Maximum zone-centre phonon frequency without LO shift of Si3Ge (P-4m2) as a function of biaxial strain in the (001) plane

The biaxial strain in the (001) plane is varied until the calculated maximum zone-centre phonon frequency without LO shift of Si3Ge (P-4m2) comes within 1 cm⁻¹ of 494 cm⁻¹. All runs use PBE in VASP. The setting can take only the values -4.5, -3, -1.5 and 0 %, and no others are available for calculation.

A first calculation at 0 % gives a value of 477 cm⁻¹. The value from the first run was too low, and that run already used an extreme setting. So the search can only go one way. −3 % comes next and gives 494 cm⁻¹. This satisfies the tolerance. In total the search comprised two runs.